The search covers 13 crystals of space group P-6m2, looking for a mean nearest-neighbour distance of 2.62 Å with a tolerance of 0.03 Å. Each candidate is calculated separately with PBE in VASP. The mean atomic mass of each candidate is already known and listed below.

| candidate | mean atomic mass (u) |
|---|---|
| HfNb2WN4 | 75.5 |
| Al2Ga2Ni7 | 54.9 |
| LuZr | 133.1 |
| Sc2AlP3 | 35.0 |
| InAu2Sb | 157.6 |
| YAlCo3Si | 53.5 |
| K2NbAuO4 | 54.0 |
| CoBC | 27.3 |
| Nb4VC2N3 | 48.9 |
| TiTaCu2 | 89.0 |
| Co3Ru3WMo | 95.0 |
| La2Y2Si3 | 77.1 |
| GaNi3Bi | 91.0 |

Within crystals of space group P-6m2, those with a higher mean atomic mass have mostly shown a larger mean nearest-neighbour distance in earlier results, and the selection follows this rule.

1. The first candidate is InAu2Sb, with a mean nearest-neighbour distance of 2.85 Å.
2. With the result above the target, the search moves to a lower mean atomic mass and takes LuZr (133.1 u), which gives 3.23 Å.
3. The step to LuZr led away from the target, against the rule of thumb, so the mean atomic mass cannot be the whole story. The search carries on. A value that is too high calls for a lower mean atomic mass, so HfNb2WN4, whose mean atomic mass is 75.5 u, is calculated next, giving 2.20 Å.
4. Following a straight line through the two latest results, the target lies at a mean atomic mass near 99.0 u, so Co3Ru3WMo (95.0 u), the nearest remaining candidate, is tried and gives 2.60 Å.

This is the crystal that matches 2.62 Å, found after four runs.